## Search over strain along [100] under uniaxial stress for a given volume per atom of GeSn (Amm2)

Aim: find the strain along [100] under uniaxial stress at which the volume per atom of GeSn (Amm2) reaches 23.162 Å³, within 0.004 Å³. Calculations with r2SCAN in VASP 6.6.1 answer this. The choice of setting is limited to -1.5, -1, -0.5 and 0 %.

Start at -1 %. The run gives 23.133 Å³. The value so far is too low. Since stretching a crystal usually gives it more volume, the next setting is -0.5 %. It gives 23.160 Å³. This is close enough. The search stops.